**Screening crystals that contain germanium for a target effective hole mass**

To find which of 13 crystals that contain germanium reaches an effective hole mass of 2.12 mₑ, to within 0.08 mₑ, the candidates go through TPSS calculations in VASP one at a time. Before these calculations, the crystal structures were relaxed with PBE.

From earlier calculations, the band gap of each candidate is already known:

| candidate | structure | band gap (eV) |
|---|---|---|
| Cs2GePbI6 | P4/m | 1.11 |
| Si14GeSn | P-4m2 | 0.39 |
| K4Na4SiGe3As8 | C2 | 0.86 |
| SiGe5N8 | R-3m | 2.16 |
| Hf2SiGeO8 | P-1 | 2.80 |
| SiGeO4 | P2_1 | 4.05 |
| Si13Ge | R3m | 0.61 |
| Cs2CdFeGe6N6 | Fm-3m | 1.65 |
| GeSnC14 | P-4m2 | 1.70 |
| HfSi2GeO8 | P-1 | 2.65 |
| SiGe2SnO8 | P-1 | 1.60 |
| MgGeO3 | C2/c | 2.46 |
| MgGeN2 | Pna2_1 | 2.60 |

Earlier results for crystals that contain germanium show that those with a larger band gap mostly have a larger effective hole mass. This guides the choice of the next candidate.

First up is SiGe2SnO8, which gives 1.37 mₑ. That is too low, so the next candidate should have a larger band gap: MgGeO3, at 2.46 eV. It gives 2.12 mₑ. The value lies within the tolerance, which makes this crystal the answer to the search.